The question addressed here was at which biaxial strain in the (001) plane the mean nearest-neighbour distance of Sr2ZrHfO6 (P4/mcc) would equal 2.1981 Å to within 0.0007 Å. It was answered with PBE calculations in VASP 6.6.1. The grid of settings comprised -0.75, 0, +0.75 and +1.5 % only.

At -0.75 %, the initial calculation yielded 2.1920 Å. The result was too low. It is known that stretching a crystal usually moves its atoms apart. The search therefore moved to 0 %, and this run gave 2.1978 Å. This agreed with the target of 2.1981 Å within the tolerance, and no more runs were needed after two runs.